# Finding the biaxial strain in the (0001) plane that gives PdSb (NiAs type) a wanted product of resistivity and mean free path

Our aim is to tune the biaxial strain in the (0001) plane until the product of resistivity and mean free path of PdSb (NiAs type) equals 9.91 ×10⁻¹⁶ Ω m² within 0.02 ×10⁻¹⁶ Ω m², with every step computed using PBEsol in the unnamed plane-wave code. A run is possible at each of 0, +1, +2 and +3 %, and these are the only settings we can use.

The first run, at 0 %, gives 9.99 ×10⁻¹⁶ Ω m².

An extreme setting was used for the first run, and the value it produced is too high. This leaves settings on one side only, and the natural next step is +1 %. That run gives 9.87 ×10⁻¹⁶ Ω m².

The search ends without a suitable setting. The results for the neighbouring settings 0 % and +1 % lie on either side of the target of 9.91 ×10⁻¹⁶ Ω m², but neither falls within the tolerance. The closer of the two is +1 %, with 9.87 ×10⁻¹⁶ Ω m², and a straight line between the two results would reach the target at about +0.7 %.